We search 11 crystals of two elements for a density of 6.958 g/cm³, within 0.500 g/cm³. The calculations use PBEsol in VASP 6.6.1. One candidate is done at a time.

The mean atomic mass of each candidate is already known:

| candidate | mean atomic mass (u) |
|---|---|
| GeTe (R3m) | 100 |
| CO2 (Ima2) | 15 |
| PdPt (R-3m) | 151 |
| Ta3Ru (P4/mmm) | 161 |
| FeCo7 (P-6m2) | 59 |
| CoSi (P2_13) | 44 |
| IrRu (WC type) | 147 |
| RbO (P-62m) | 51 |
| CoCu3 (P-6m2) | 62 |
| CoOs (P-6m2) | 125 |
| Ge7Pb (P3m1) | 89 |

In crystals of two elements, the density is mostly higher where the mean atomic mass is higher. Earlier results show this, and we use it to choose. CoOs is calculated first. It gives 16.601 g/cm³. The last result is too high. So a crystal with a lower mean atomic mass is next: CoSi, with 44 u. It gives 6.849 g/cm³. The tolerance is met, so this is the crystal we wanted.